# Finding the thickness of a film with (100) faces that gives Na3PSe4 (P-42_1c) the wanted band gap

Here's the question: at which thickness of a film with (100) faces does the band gap of Na3PSe4 (P-42_1c) reach 1.480 eV, to within 0.030 eV? We answer it with PBE calculations in GPAW 26.7.0. The runs available to us cover 7.4, 11, 14.7 and 18.4 Å, and nothing in between.

We start at 14.7 Å and get 1.365 eV. The result is too low. To find out which way to go, we need a second point, taken at 7.4 Å, and it comes out at 1.960 eV. With the target somewhere between 7.4 Å and 14.7 Å, we pick 11 Å between them, and the result is 1.493 eV. So we are within the tolerance of the target and can stop here.